Calculations with LDA in SIESTA 5.4.2 were used to find the pressure at which W3MoO12 (P4mm) has a mean nearest-neighbour distance of 1.7994 Å, within 0.0010 Å. The answer has to be looked for among 0, 4, 8, 12 and 16 GPa, since runs are possible at these settings only.

At 4 GPa, the first run gave 1.8191 Å. Because the result so far was too high and pressure usually brings the atoms closer together, 12 GPa was chosen next. It gave 1.8063 Å.

From a straight line through the last two runs, the target is expected at about 16.3 GPa. The closest available setting is 16 GPa, and it gave 1.7998 Å. The tolerance is met by this value, so the search was concluded.